Among 11 crystals that contain rhodium, the one with a density of 8.8 g/cm³ is to be found, to within 0.1 g/cm³. The candidates are calculated one at a time in VASP 6.6.1 with PBE.

Each candidate has a known mean atomic mass, and these values are listed in the following table.

```
candidate   structure  mean atomic mass (u)
RhO2         fluorite                    45
AlRh2            Cmmm                    78
CuAu2Rh5           P1                   122
TiRh           P4/mmm                    75
TiRh3      Cu3Au type                    89
RhSb        CsCl type                   112
AgRh2          P6/mmm                   105
K3Rh         P6_3/mmc                    55
HgRhSi         P4/nmm                   111
Cr3RhB          Pm-3m                    54
Rh2C             R-3m                    73
```

From earlier results it is known that, for crystals that contain rhodium, the density is mostly higher when the mean atomic mass is higher. This rule, which is limited to crystals that contain rhodium, is followed here.

First, AgRh2 is calculated, and a value of 11.2 g/cm³ is found. The value is too high. The next candidate is therefore AlRh2, whose mean atomic mass of 78 u is lower, and 8.8 g/cm³ is found for it. The target, 8.8 g/cm³, is met within the tolerance, so the search ends with this crystal after two runs.